This section determines the biaxial strain in the (0001) plane that brings the mean nearest-neighbour distance of MoTeSe (R3m) to 2.5999 Å within 0.0010 Å. The calculations use PBE+D3(BJ) in GPAW. Our calculations admit no settings other than 0, +1, +2 and +3 %.

We start the search at 0 %, which gives 2.5928 Å. The value so far is too low. Since stretching a crystal usually moves its atoms apart, the next run moves to +1 %, which gives 2.5995 Å. This meets the target 2.5999 Å within the tolerance and ends the search after two runs.